Finding the isotropic strain at which ZrO2 (P4_2/nmc) attains a chosen pressure

I sought the isotropic strain at which the pressure of ZrO2 (P4_2/nmc) reaches 6.88 GPa within 1.00 GPa, using PBE calculations in the unnamed plane-wave code. Calculations can be carried out only at the following settings: -2.74, -1.88, -1.53, -1.14, +1.28 and +2.75 %.

My first run used -1.88 % and gave a value of 11.28 GPa. The value obtained so far was too high. Since compressing the lattice raises the pressure, I chose -1.14 % as the next setting, which gave 6.45 GPa.

The result agrees with the target within the tolerance, and the search was complete after two runs. If I interpolate between the runs, I obtain about -1.206 % as the setting giving exactly 6.88 GPa.